The density of TiTaSi4 (Amm2) as a function of biaxial strain in the (001) plane, with a search for a target value

Here I determine, with PBEsol calculations in VASP 6.6.1, the biaxial strain in the (001) plane at which TiTaSi4 (Amm2) has a density of 6.68 g/cm³ within 0.01 g/cm³. I could only run the calculations at -0.75, 0, +0.75 and +1.5 %.

The run at 0 % comes first and gives 6.62 g/cm³. The value so far is too low. Since stretching a crystal usually lowers its density, I moved to −0.75 %, which gave 6.68 g/cm³. This result is within the tolerance, which ends the search after two runs.